Screening of crystals that contain nitrogen for a target band gap

The 10 candidates are crystals that contain nitrogen, and the aim is a band gap of 1.70 eV within 0.07 eV. Calculations use LDA in GPAW 26.7.0, one candidate per run. Relaxation of the structures was done earlier, with PBEsol, a different method. The candidates, with their known mean atomic mass:

```
candidate	structure	mean atomic mass (u)
HfWN2O2	Pc	70.4
AlIn2N3	Cmc2_1	49.8
VWN2	P4/mmm	65.7
Sc2InN3	P3m1	41.1
HfSi5N8	I-4	30.8
Y2Sc2InN5	C2/m	45.3
Hf4NbCrN6	P-3m1	78.6
GaAlN2	P2/m	31.2
ZnSnN2	Pna2_1	53.0
ScGaIn2N4	Cm	50.0
```

Among crystals that contain nitrogen, a higher mean atomic mass has mostly gone with a smaller band gap in earlier results. The choice is guided by this. A first calculation, for Y2Sc2InN5, gives 0.70 eV. The result is too low, so a crystal with a lower mean atomic mass is taken next: HfSi5N8, with 30.8 u. It gives 3.33 eV. The last two results, joined by a straight line, point to a mean atomic mass of about 39.8 u. Nearest among those left is Sc2InN3 (41.1 u), which gives 1.69 eV. With this, a crystal matching the target of 1.70 eV is identified. The search ends here.